BiOF (R-3m): setting the mean nearest-neighbour distance by biaxial strain in the (0001) plane

Sought here is the biaxial strain in the (0001) plane that gives BiOF (R-3m) a mean nearest-neighbour distance of 2.3793 Å within 0.0010 Å. The values come from PBEsol in SIESTA 5.4.2. Sampling is restricted to -3.6, -2.4, -1.2 and 0 %, with nothing in between.

A first calculation at -3.6 % returns 2.3930 Å.

Starting from an extreme setting gave a value that was too high. That leaves settings on one side only, and -2.4 % comes next, with a result of 2.3860 Å.

Drawing a straight line through the last two points puts the target near -1.3 %, so -1.2 % comes next and gives 2.3789 Å.

The target of 2.3793 Å is met within the tolerance, and the search is complete after three runs.